# Adjusting the pressure to obtain a target mean nearest-neighbour distance for WMoO6 (P4mm)

To locate the pressure giving a mean nearest-neighbour distance of 1.799 Å (within 0.001 Å) for WMoO6 (P4mm), a series of PET-MAD-S 1.6 calculations was run in UPET. The grid of settings comprised 0, 3, 6 and 9 GPa only.

The first run, at 0 GPa, gave 1.802 Å. Because pressure usually brings the atoms closer together, and the result up to that point was too high, 3 GPa was chosen next. It gave 1.798 Å. This lay close enough to the target of 1.799 Å, and the search stopped after two runs. An interpolation of the results indicated that exactly 1.799 Å would be obtained at roughly 2.25 GPa.